Runs with PET-OMat-S+D3(BJ) in UPET 0.3.1 are used to locate the biaxial strain in the (0001) plane at which the density of W3MoSe4S4 (P3m1) equals 8.189 g/cm³, within 0.020 g/cm³. Only the following settings are open for runs: -3, -2, -1 and 0 %.

Run 1, at -3 %, gives 8.459 g/cm³.

With the value too high, -1 % is taken next, since stretching a crystal usually lowers its density. Obtained: 8.201 g/cm³. The target was 8.189 g/cm³, and this result is within tolerance. Done.